Which biaxial strain in the (010) plane gives Ta2GeTe (Imm2) a density of 12.114 g/cm³ within 0.040 g/cm³? Calculations with PBEsol in GPAW answer this. Calculations are available only at -3, -1.5, 0, +1.5 and +3 %.

Starting from 0 % gives 12.313 g/cm³. The current value is too high. It is known that stretching a crystal usually lowers its density. Accordingly, +3 % comes next and yields 11.947 g/cm³. A straight line through the last two results puts the target near +1.6 %. We run the nearest available setting, +1.5 %, and get 12.133 g/cm³. That matches the target of 12.114 g/cm³ within the tolerance, and the search stops here.